Among 12 crystals that contain aluminium, one with an elastic constant C11 of 169.42 GPa within 6.00 GPa is searched for. Each candidate is calculated in turn with MACE-MPA-0 using MACE. The formation energy of each candidate is known from earlier calculations and is listed below.

| candidate | structure | formation energy (eV/atom) |
|---|---|---|
| Al8Sb4AsP3 | R3m | −0.31 |
| Al8Sb4As3P | R3m | −0.30 |
| Al3Cu2Pt | P4/mmm | −0.45 |
| AlIn2SbAs2 | I-4m2 | −0.24 |
| Zr3Al3Cu2Rh | P-62m | −0.60 |
| Al3Ga2InN6 | P31m | −0.87 |
| Al2NiCu | P4/mmm | −0.43 |
| Sc2AlBiO6 | R32 | −2.74 |
| AlBP2 | P-4m2 | −0.25 |
| Al2NiAg | R3m | −0.08 |
| AlCuAg2 | P3m1 | −0.03 |
| AlGaAu | P4mm | −0.16 |

In choosing among the candidates, use is made of the observation that, for crystals that contain aluminium, a higher formation energy mostly goes with a lower elastic constant C11.

Sc2AlBiO6 is calculated first, giving 240.99 GPa.

The result is too high. Al3Ga2InN6, whose formation energy is higher at −0.87 eV/atom, follows and gives 309.19 GPa.

The value for Al3Ga2InN6 departs from the target despite the rule of thumb, indicating that the formation energy is not decisive by itself. The search proceeds. Since the value is too high, AlCuAg2 is calculated next for its higher formation energy of −0.03 eV/atom. The result is 122.96 GPa.

A linear estimate from the last two results places the target near a formation energy of −0.24 eV/atom. The closest remaining candidate, AlIn2SbAs2 at −0.24 eV/atom, yields 87.14 GPa.

The result for AlIn2SbAs2 moved away from the target, against the rule of thumb, so the formation energy is not all that counts. The search is continued. Since the value is too low, Zr3Al3Cu2Rh is calculated next for its lower formation energy of −0.60 eV/atom. The result is 172.06 GPa.

This crystal is therefore the one that was sought, and the search ends.